The aim was to find the uniaxial strain along z at which the pressure of SrTe (rock salt) reached -0.46 GPa, within 0.06 GPa. This was done with PBEsol calculations in the unnamed code. Only the settings -3, -2.5, -1.5, -0.5, +1, +1.5, +2 and +2.5 % were available for the runs.

Starting at -1.5 %, the first result was 0.58 GPa. Because stretching a crystal lowers the pressure in it, and the value obtained so far was too high, the appropriate next setting was +2 %. It gave -0.64 GPa. A linear estimate from the last two runs put the target at about +1.48 %, so the next run was made at the nearest available setting, +1.5 %. It gave -0.49 GPa. This met the target within the tolerance, which concluded the search.

For reference, the runs were gathered in the following table in chronological order.

| strain (%) | pressure (GPa) |
|---|---|
| -1.5 | 0.58 |
| 2 | -0.64 |
| 1.5 | -0.49 |